The task is to find the pressure at which MgTiO3 (R-3) has a density of 3.90 g/cm³, within 0.01 g/cm³, using PBE in GPAW 26.7.0. Calculations are available only at 0, 2.5, 5 and 7.5 GPa.

Starting at 0 GPa, the value is 3.79 g/cm³. 2.5 GPa comes next and gives 3.84 g/cm³. It was chosen because the value so far is too low and pressure raises the density. A linear estimate from the last two runs puts the target near 5.5 GPa. The closest available setting is 5 GPa, which gives 3.90 g/cm³. This meets the target of 3.90 g/cm³ within the tolerance after three runs.